The aim is to find the share of Ti replaced by Ta at which TiSi2 (Fddd) has a volume per atom of 14.212 Å³, within 0.030 Å³. Method: r2SCAN in the unnamed code. The available settings are 0, 25, 50, 75 and 100 %, and no others can be run.

At 25 % the result is 14.062 Å³. This falls short of the target. To find the direction, a second run is made at 50 %. The result is 14.203 Å³. That result is close enough to 14.212 Å³. The search stops after two runs.